The goal is a crystal with an ionisation energy of 4.23 eV, within 0.10 eV, from among 12 films with (110) faces. Each candidate is computed separately using PBEsol in VASP.

For each candidate, the band gap is already available from previous calculations.

```json
[
  {"candidate": "Sn2SeS3(110)", "crystal structure": "Imm2", "film": "15.7 Å", "band gap (eV)": 0.51},
  {"candidate": "GeSnTeSe(110)", "crystal structure": "P4mm", "film": "11.8 Å", "band gap (eV)": 0.56},
  {"candidate": "TiRhAs(110)", "crystal structure": "half-Heusler", "film": "4.1 Å", "band gap (eV)": 0.22},
  {"candidate": "Cd3TeSe2(110)", "crystal structure": "Cmc2_1", "film": "8.7 Å", "band gap (eV)": 1.52},
  {"candidate": "Mg2SeS(110)", "crystal structure": "P4/mmm", "film": "5.3 Å", "band gap (eV)": 2.79},
  {"candidate": "Mg2ZnSnO4(110)", "crystal structure": "I4mm", "film": "10.9 Å", "band gap (eV)": 1.69},
  {"candidate": "SnC(110)", "crystal structure": "zinc blende", "film": "7.1 Å, H-capped", "band gap (eV)": 2.10},
  {"candidate": "ZnCdTe2(110)", "crystal structure": "–", "film": "9 Å, Te at the surface", "band gap (eV)": 1.61},
  {"candidate": "Li3Al3H2F10(110)", "crystal structure": "–", "film": "9 Å, H at the surface", "band gap (eV)": 5.54},
  {"candidate": "LiI(110)", "crystal structure": "–", "film": "10 Å, Li at the surface", "band gap (eV)": 3.58},
  {"candidate": "HfTiO4(110)", "crystal structure": "C2/m", "film": "7.2 Å", "band gap (eV)": 3.48},
  {"candidate": "AgInTe2(110)", "crystal structure": "I-42d", "film": "6.8 Å", "band gap (eV)": 0.80}
]
```

The choice is guided by earlier results for films with (110) faces. In these, a larger band gap mostly accompanies a higher ionisation energy.

The calculation for SnC(110), the first candidate, yields 4.57 eV. This is too high, so a crystal with a smaller band gap is next: Mg2ZnSnO4(110), with 1.69 eV. It gives 4.60 eV. The rule of thumb fails for Mg2ZnSnO4(110), whose result moved away from the target. The band gap is therefore only a partial guide, and the search continues. Since the value is too high, the search moves to a smaller band gap. AgInTe2(110), with 0.80 eV, gives 5.22 eV. AgInTe2(110) does not follow the expected trend, since its result lies further from the target. The band gap is not the only influence. The search is continued. To bring the value down, a candidate with a smaller band gap is taken: TiRhAs(110), at 0.22 eV. The result is 4.19 eV. The search is complete. This crystal is the one that was looked for.